A minimum optical phonon frequency of 146 cm⁻¹, to within 2 cm⁻¹, is the aim of a search among 10 crystals of space group P3m1. Candidates are calculated one at a time with r2SCAN in the unnamed code. For each candidate, the mean nearest-neighbour distance from earlier calculations is shown in the table.

```
candidate  mean nearest-neighbour distance (Å)
GaIn3As4                                2.5722
SiGe2Sn3                                2.6288
GaIn5N6                                 2.1026
GaIn5P6                                 2.5052
GaIn3P4                                 2.4812
GaIn3N4                                 2.0743
GaIn5As6                                2.5956
SiGe2C3                                 1.9256
Zn3HgS4                                 2.3531
GaIn5Sb6                                2.7932
```

For crystals of space group P3m1, a larger mean nearest-neighbour distance has mostly been found together with a lower minimum optical phonon frequency. The next candidate is chosen on this basis.

Zn3HgS4 is calculated first and yields 28 cm⁻¹. The result falls short of the target, and a candidate with a smaller mean nearest-neighbour distance is therefore chosen, namely SiGe2C3 (1.9256 Å). It yields 147 cm⁻¹. With this result, the search is concluded. This crystal meets the target.